# Band gap of HfO2 (P4_2/nmc) as a function of biaxial strain in the (001) plane

At which biaxial strain in the (001) plane does the band gap of HfO2 (P4_2/nmc) reach 4.298 eV, within 0.030 eV? PBEsol calculations in Quantum ESPRESSO 7.5 answer this. The entries for this crystal cover 0, +1, +2 and +3 % and no other settings.

A first calculation at 0 % yields 4.636 eV. Because the first run, at the end of the range, gave too high a value, all remaining candidates lie on one side. The next is +1 %, with a result of 4.500 eV. Right direction, not far enough: the next run is at +3 %, giving 4.090 eV. A straight line through the last two runs reaches the target at about +2.0 %. The nearest available setting, +2 %, gives 4.303 eV. The result lies within the tolerance, and the search stops here.